**Picking out one of the crystals that contain beryllium by its volume per atom**

Goal: find a crystal among 12 crystals that contain beryllium with a volume per atom of 16.9 Å³ ± 0.6 Å³. Each candidate gets its own LDA run in GPAW 26.7.0.

Here is the known mean atomic mass for every candidate:

```
candidate     structure  mean atomic mass (u)
BeMoO4            F-43m                    28
Zn3BeTe4           P3m1                    89
Be2SiSnN4          Ama2                    28
ZnBeS2             P3m1                    35
BeCdTeSe           P3m1                    82
Zn3BeSeS3          P3m1                    48
BeSe        zinc blende                    44
Be4Se3S           P-43m                    38
ZnBe2CdO4            Pm                    32
MgBe3Ge4P8           C2                    37
MgBeSi2As4          I-4                    49
Be3Cu              C2/m                    23
```

For crystals that contain beryllium, previous results show the volume per atom is mostly larger where the mean atomic mass is higher. We use this to pick the next candidate.

Starting with Be2SiSnN4, the calculated volume per atom is 9.4 Å³.

The result is below the target, so the next candidate should have a higher mean atomic mass. MgBeSi2As4 has 49 u and comes out at 20.6 Å³.

The last two results, joined by a straight line, point to a mean atomic mass of about 42 u. Among the candidates left, BeSe is nearest, with 44 u, and gives 16.5 Å³.

This result fits, so this crystal is the answer and the search ends.